Our question: at what pressure does the volume per atom of Pd2Pt2Si3Ge (Pm) reach 14.1 Å³, within 0.1 Å³? We answer it with PBEsol calculations in GPAW. Runs are possible at 0, 5, 10, 15 and 20 GPa, and at no other setting.

Our starting point is 10 GPa. There the value is 14.4 Å³.

So far the value is too high. Since pressure lowers the volume per atom, the search moves to 20 GPa. That run gives 13.8 Å³.

Fit a straight line to the last two points. The target falls at roughly 15.0 GPa. So we run at 15 GPa, the nearest setting. We get 14.1 Å³.

The result lies within the tolerance. The search is over after three runs.

Here is the full list of runs. The order is the order of calculation.

| pressure (GPa) | volume per atom (Å³) |
|---|---|
| 10 | 14.4 |
| 20 | 13.8 |
| 15 | 14.1 |